The aim was to find the biaxial strain in the (001) plane at which the minimum direct gap of BiSCl (Pnma) reached 1.780 eV, within 0.009 eV. Each run was a PBE+D3(BJ) calculation in GPAW 26.7.0. No runs were possible at settings other than -1.5, 0, +1.5 and +3 %.

The first calculation was done at −1.5 % and gave 1.939 eV.

The value from the first run, made at the edge of the available settings, was too high. This left settings on one side only. +1.5 % came next and gave 1.804 eV.

The step had been in the right direction but too short. A run at +3 %, further along, gave 1.760 eV.

No setting met the target. The target of 1.780 eV lay between the results for the neighbouring settings +1.5 % and +3 %, but neither result was within the tolerance. The closest was +3 %, with 1.760 eV. A straight line between the two results reaches the target at about +2.3 %.